Using r2SCAN in VASP, we look for the strain along a shortest lattice vector under uniaxial stress at which W3SeS5 (single layer) reaches a band gap of 1.66 eV, allowing 0.01 eV either way. Runs can only be done at the following settings: 0, +0.75, +1.5 and +2.25 %.

Our first run is at 0 %, with a result of 1.88 eV. With the first run at one end of the range and its value too high, the remaining choices all lie on one side. Running +0.75 % gives 1.81 eV. A linear estimate based on the last two runs lands at about +2.36 %. The run at the nearest setting, +2.25 %, gives 1.66 eV. With that, the result is inside the tolerance and no further runs are needed.

All runs mentioned so far are listed below in the order they were carried out.

```
strain (%)	band gap (eV)
0	1.88
0.75	1.81
2.25	1.66
```